Finding the strain along [0001] under uniaxial stress at which NbB2 (P6/mmm) attains a target transverse strain

At what strain along [0001] under uniaxial stress does the transverse strain of NbB2 (P6/mmm) come to −0.266 %, within 0.050 %? Calculations with PBEsol in the unnamed code provide the answer. I could run the calculations only at the following settings: -2, -1, +1 and +2 %.

At −1 %, the first calculation yielded 0.276 %.

The last result was too high, and because a crystal that is stretched in one direction usually shrinks across it, the following run used +2 %. It returned −0.499 %.

The last two runs, joined by a straight line, point to about +1.1 %. I therefore calculated at +1 % and obtained −0.249 %.

This falls within the tolerance, and the search was complete.

I list the runs here in the order in which they were performed.

```
strain (%)  transverse strain (%)
−1                          0.276
2                          −0.499
1                          −0.249
```